## Searching sheets that contain selenium for a wanted minimum direct gap

The task is to find, among 9 sheets that contain selenium, a crystal with a minimum direct gap of 1.839 eV within 0.050 eV. We calculate one candidate after another with LDA, using VASP. Each candidate's mean nearest-neighbour distance is known from earlier calculations. The values are as follows.

\begin{tabular}{lrr}
\hline
candidate & form & mean nearest-neighbour distance (Å) \\
\hline
Sn3Se2S4 & 2 layers & 2.5861 \\
Hf2SnSe3S3 & single layer & 2.5372 \\
GaInSe2 & 4 layers & 2.5330 \\
In2Se3 & single layer & 2.5785 \\
Mo2Se3S & single layer & 2.4419 \\
GaSe & turned 180°, Se over Se & 2.4208 \\
WSe2 & parallel, Se over Se & 2.5122 \\
NbSeI2 & single layer & 2.5522 \\
BiSbSe3 & 2 layers & 2.8381 \\
\hline
\end{tabular}

To choose the next candidate, I rely on earlier results for sheets that contain selenium: those with a larger mean nearest-neighbour distance mostly have a smaller minimum direct gap.

The search opens with BiSbSe3, which gives 0.350 eV.

With the result below the target, we turn to a smaller mean nearest-neighbour distance. The candidate WSe2 has a mean nearest-neighbour distance of 2.5122 Å and gives 1.724 eV.

Drawing a straight line through the last two points, we find the target at a mean nearest-neighbour distance of roughly 2.4849 Å. We choose Mo2Se3S, whose mean nearest-neighbour distance of 2.4419 Å lies closest, and obtain 1.630 eV.

For Mo2Se3S, the result departs from the target, which the rule of thumb does not predict. Other factors besides the mean nearest-neighbour distance play a role, so we continue. To raise the result, we look for a crystal with a smaller mean nearest-neighbour distance. GaSe, at 2.4208 Å, gives 1.838 eV.

The search stops here, after four runs, because this crystal meets the target closely enough.